### Target minimum direct gap for H4SeCN2 (Pmc2_1) and the pressure that gets there

This search looks for the pressure giving H4SeCN2 (Pmc2_1) a minimum direct gap of 3.143 eV, with a tolerance of 0.010 eV. Each run is an SCAN calculation in GPAW. The geometries used here come from an earlier relaxation with HSE06+D3. Runs can only be done at 0, 1, 2 and 3 GPa. Nothing in between is available.

Starting at 0 GPa, the result is 3.336 eV. Value too high on the first run, at the limit of the range. With only one side left to try, 2 GPa is the obvious next step. It returns 3.170 eV. That step helped but fell short, and the next run goes on to 3 GPa. Result: 3.095 eV. Neither 2 GPa nor 3 GPa is close enough, although 3.143 eV lies between their results and no setting exists in between. The nearer of the two is 2 GPa, at 3.170 eV. A linear estimate gives roughly 2.4 GPa for the target.